### The biaxial strain in the (110) plane at which Pt (fcc) reaches a chosen volume per atom

Using EAM in LAMMPS 22 Jul 2025, I searched for the biaxial strain in the (110) plane at which the volume per atom of Pt (fcc) equals 15.06 Å³, within a tolerance of 0.01 Å³. The calculations can only be carried out at -0.5, 0, +0.5 and +1 %, so the answer is limited to these settings.

The starting point was +1 %, where the result was 15.18 Å³.

With the result too high, I relied on the fact that stretching a crystal usually gives it more volume. That points towards 0 %, which gave 15.06 Å³. With this result the target is met within the tolerance, after two runs.